### Tuning the volume per atom of Cs2Pb2IBr2Cl3 (Pmm2) through the biaxial strain in the (001) plane

My goal was a volume per atom of 39.955 Å³ for Cs2Pb2IBr2Cl3 (Pmm2), within 0.100 Å³, by adjusting the biaxial strain in the (001) plane. I did the calculations in the unnamed plane-wave code at the PBEsol level. I can't choose the setting freely. The runs can be done at -1, 0, +1 and +2 % and at no other values.

I began with 0 %, which gave 39.320 Å³. The value so far was too low. Since stretching a crystal usually gives it more volume, I knew which side to go to, and the next run at +1 % gave 39.956 Å³. Close enough to the target, so I stopped here.